## Setting the band gap of Al2Ga3InN6 (P3m1) by means of biaxial strain in the (0001) plane

At which biaxial strain in the (0001) plane does the band gap of Al2Ga3InN6 (P3m1) come to 2.13 eV, within 0.01 eV? The search answers this with HSE06@PBE calculations in GPAW 26.7.0. Before these calculations, all structures were relaxed with PBEsol. Calculations are available only at -2.25, -1.5, -0.75 and 0 %.

The search starts at 0 %. The result is 2.19 eV.

A value that is too high came from the first run. That run used a setting at the end of the range. The remaining candidates all lie on one side. -0.75 % comes next. The result is 2.17 eV.

A straight line through the last two runs reaches the target at about -2.25 %. The nearest available setting is -2.25 %. It gives 2.09 eV.

By a straight line through the last two results, the target lies at about -1.50 %. Of the available settings, -1.5 % is nearest. It yields 2.13 eV.

The tolerance is met. The search took four runs in total.